Finding the biaxial strain in its plane that gives ZnCl2 (single layer) the wanted maximum zone-centre phonon frequency without LO shift

At which biaxial strain in its plane does the maximum zone-centre phonon frequency without LO shift of ZnCl2 (single layer) come to 271 cm⁻¹, within 1 cm⁻¹? Calculations with PBEsol+U in VASP answer this. Calculations can be run only at the following settings: -0.75, 0, +0.75 and +1.5 %.

At +0.75 %, the first calculation gives 275 cm⁻¹. The result is too high. To see which way to move, a second run is made at +1.5 %, giving 271 cm⁻¹. This meets the tolerance, and no further runs are needed.